Here the candidates are 9 crystals of the CdI2 type, and the target is a Fermi velocity of 3.317 ×10⁵ m/s within 0.060 ×10⁵ m/s. We compute it with PBE in FLEUR for one crystal at a time. Each crystal structure was first relaxed with PBE+D3(BJ), and the calculations started from these geometries. As a guide we use the mean atomic mass, known for all candidates and listed below.

| candidate | mean atomic mass (u) |
|---|---|
| TiSe2 | 68.6 |
| PtTe2 | 150.1 |
| TiTe2 | 101.0 |
| HfTe2 | 144.6 |
| NbS2 | 52.3 |
| PtSe2 | 117.7 |
| ZrTe2 | 115.5 |
| TiS2 | 37.3 |
| TaSe2 | 113.0 |

Earlier results for crystals of the CdI2 type show that those with a higher mean atomic mass mostly have a higher Fermi velocity. We use this to decide which candidate to try next. Starting with PtTe2, we find a Fermi velocity of 5.959 ×10⁵ m/s. The value exceeds the target, so TiS2, with a lower mean atomic mass of 37.3 u, comes next and gives 3.352 ×10⁵ m/s. This is the crystal that meets the target of 3.317 ×10⁵ m/s, so the search is complete.